In this exercise I search 10 indium-doped crystals for a change in volume per atom of -1.444 %, within 0.100 %, calculating one candidate at a time with GFN1-xTB in tblite.

For each candidate, the distance to the site's neighbours is known from earlier work, and I collect the values in the following table.

```
candidate  crystal structure                                                             defect  mean distance to neighbours (Å)
SiGe3C4                P-43m                                         In-doped, cell of 32 atoms                             2.21
AlGa5As6                P3m1                                         In-doped, cell of 48 atoms                             2.65
SiGeSn2                  R3m                                         In-doped, cell of 28 atoms                             2.66
AlGa3O6                   R3                                         In-doped, cell of 40 atoms                             2.21
Si2Ge3Sn               I-4m2                                         In-doped, cell of 30 atoms                             2.68
Si                  I4_1/amd  In-doped, +1% biaxial strain in the (001) plane, cell of 54 atoms                             2.66
SiGe4Sn                 P3m1                                         In-doped, cell of 24 atoms                             2.67
Ge7Sn                   P3m1                                         In-doped, cell of 32 atoms                             2.67
Ge6SnC                  P3m1                                         In-doped, cell of 32 atoms                             2.41
Si5Ge3C2                 R3m                                         In-doped, cell of 30 atoms                             2.66
```

To pick candidates, I rely on what earlier results show for indium-doped crystals: those with a larger distance to the site's neighbours mostly have a smaller change in volume per atom.

Starting with In-doped AlGa3O6, I find 2.617 %. This is too high, so I take a crystal with a larger distance to the site's neighbours next: In-doped SiGe4Sn, whose distance to the site's neighbours is 2.67 Å. It gives -1.455 %. That fits -1.444 % within the tolerance, and the search ends after two runs.